## Screening crystals that contain magnesium for a desired minimum direct gap

Which of 12 crystals that contain magnesium has a minimum direct gap of 1.7 eV, within a tolerance of 0.2 eV? To answer this, the minimum direct gap of individual candidates is calculated in turn with B3LYP in VASP. Structural relaxation had been carried out beforehand with PBEsol, and the resulting structures were used without further change.

The following table lists the known mean atomic mass of each candidate.

| candidate | structure | mean atomic mass (u) |
|---|---|---|
| Mg4CdO5 | I-4m2 | 29.0 |
| MgZnCd2O4 | Cm | 47.3 |
| MgGeN2 | P3m1 | 31.2 |
| MgSe | wurtzite | 51.6 |
| MgO | wurtzite | 20.2 |
| Mg2Si | antifluorite | 25.6 |
| MgSnN2 | P3m1 | 42.8 |
| MgO | rock salt | 20.2 |
| MgV2O6 | C2/m | 24.7 |
| MgGaSe2I | P2/m | 75.8 |
| MgZnTe2 | P-4m2 | 86.2 |
| Mg2SiO4 | I-42d | 20.1 |

Earlier results for crystals that contain magnesium show that those with a higher mean atomic mass mostly have a smaller minimum direct gap. This tendency guides the choice of candidates here.

As the first candidate, Mg4CdO5 is calculated, yielding a minimum direct gap of 3.8 eV. Since the result exceeds the target, the next candidate is chosen with a higher mean atomic mass. This is MgSe, with a mean atomic mass of 51.6 u, and its calculation yields 4.1 eV. This departs from the rule of thumb: the result for MgSe lies further from the target, so factors other than the mean atomic mass must also play a part. Since the result exceeds the target, the next candidate is chosen with a higher mean atomic mass. This is MgGaSe2I, with a mean atomic mass of 75.8 u, and its calculation yields 1.8 eV. This crystal is therefore the one that was sought, and the search ends after three runs.